# Finding a target formation energy among crystals of space group C2

Which of 11 crystals of space group C2 has a formation energy of -1.57 eV/atom, within 0.10 eV/atom? The formation energy is calculated for one candidate at a time with r2SCAN in VASP 6.6.1.

Previously calculated mean nearest-neighbour distance for each candidate:

| candidate | mean nearest-neighbour distance (Å) |
|---|---|
| NiPd5C2 | 1.989 |
| HfNbN2 | 2.183 |
| Al2Ga3In4BSb10 | 2.621 |
| BeAg2SiS4 | 2.174 |
| Zr6TiGeO16 | 1.962 |
| Zn4SiGe3As8 | 2.396 |
| YSc2AlSi4O14 | 1.704 |
| LuYSc2Ta4O16 | 1.954 |
| MgZnFe2F10 | 1.916 |
| TiVSi2Ge2 | 2.535 |
| Al2Ga3Sb5 | 2.662 |

Among crystals of space group C2, a larger mean nearest-neighbour distance mostly goes with a higher formation energy, according to earlier results. The search uses this.

First calculated: Zr6TiGeO16, at -3.50 eV/atom. The result falls short of the target. Next is a crystal with a larger mean nearest-neighbour distance, Zn4SiGe3As8 (2.396 Å), which gives -0.20 eV/atom. A straight line through the last two results puts the target at a mean nearest-neighbour distance of about 2.216 Å. Of the remaining candidates, HfNbN2 comes nearest, with 2.183 Å. It gives -1.62 eV/atom. It matches the target of -1.57 eV/atom. Search complete after three runs.